**Locating the share of S replaced by Se at which PtS (P4_2/m) attains a given lattice parameter a**

We seek the share of S replaced by Se at which the lattice parameter a of PtS (P4_2/m) equals 6.47 Å to within 0.01 Å. The calculations use HSE06 as implemented in VASP. Runs are limited to 0, 12.5, 50, 75 and 100 %, and no intermediate settings are available.

We begin at 0 %, which gives 6.43 Å.

A value that is too low at the outermost setting leaves only one direction for the search. The next run therefore used 12.5 %, and the value obtained was 6.46 Å.

This lies within the tolerance, and the search is complete after two runs in total.